### The in-plane stress of ZrTiS4 (P-3m1) as a function of biaxial strain in the (0001) plane

At which biaxial strain in the (0001) plane does the in-plane stress of ZrTiS4 (P-3m1) reach 3.247 GPa, within 0.300 GPa? We answered this with calculations using CHGNet 0.3.0+D3(BJ) in the chgnet package. Calculations are available only at -2.4, -1.2, +1.2 and +2.4 %, so the answer is limited to these settings.

The first run, at −2.4 %, gives −2.804 GPa. So far the result is too low. Because more stretching needs more tensile stress, the search continued with −1.2 % and obtained −1.058 GPa. A linear estimate from the last two runs points to about +1.8 %. We used +1.2 %, as near to this as possible, and found 1.218 GPa. A straight line through the last two runs reaches the target at about +3.3 %. The nearest available setting is +2.4 %, which gives 3.291 GPa. That is close enough to the target, 3.247 GPa, and the search stops here after four runs.